Using SevenNet with SevenNet-0, I determine which of 9 crystals that contain aluminium has a shear modulus of 69.16 GPa, to within 2.00 GPa, by calculating one candidate after another.

The table below lists the mean nearest-neighbour distance of each candidate, taken from earlier calculations.

```json
[
  {"candidate": "AlGaInAs3", "structure": "Cm", "mean nearest-neighbour distance (Å)": 2.51},
  {"candidate": "Al3BAs2P2", "structure": "Pmm2", "mean nearest-neighbour distance (Å)": 2.28},
  {"candidate": "YAlO3", "structure": "R3m", "mean nearest-neighbour distance (Å)": 1.95},
  {"candidate": "AlIn3O6", "structure": "R3", "mean nearest-neighbour distance (Å)": 2.02},
  {"candidate": "LaLuAl2O6", "structure": "P4/mmm", "mean nearest-neighbour distance (Å)": 2.01},
  {"candidate": "Al3BSbAs3", "structure": "Ima2", "mean nearest-neighbour distance (Å)": 2.29},
  {"candidate": "Al3CoNiRh", "structure": "P3m1", "mean nearest-neighbour distance (Å)": 2.50},
  {"candidate": "Al4GaB3Sb8", "structure": "Cm", "mean nearest-neighbour distance (Å)": 2.43},
  {"candidate": "ZrMnAlCo", "structure": "F-43m", "mean nearest-neighbour distance (Å)": 2.65}
]
```

Among crystals that contain aluminium, a larger mean nearest-neighbour distance has mostly gone with a lower shear modulus in earlier results. I let this guide my choice. My first calculation is for AlIn3O6. It gives 64.16 GPa. The last value is too low. I continue with YAlO3, whose mean nearest-neighbour distance of 1.95 Å is smaller, and get 68.39 GPa. That matches the target of 69.16 GPa within the tolerance, and I stop after two runs.